The aim is to find the biaxial strain in the (100) plane at which Ti3VO8 (C2/m) attains an in-plane stress of 4.82 GPa (tolerance 0.50 GPa). Calculations with PBEsol in Quantum ESPRESSO are used to answer this. Results can be obtained at -1.5, -0.75, +0.75 and +1.5 %. Intermediate or additional settings are not available.

At +0.75 %, the initial calculation yields 2.38 GPa. At this stage the result is too low. It is known that more stretching needs more tensile stress. The search therefore moves to +1.5 %, where the value is 4.79 GPa. The target is thereby reached within the tolerance, which ends the search after a total of two runs.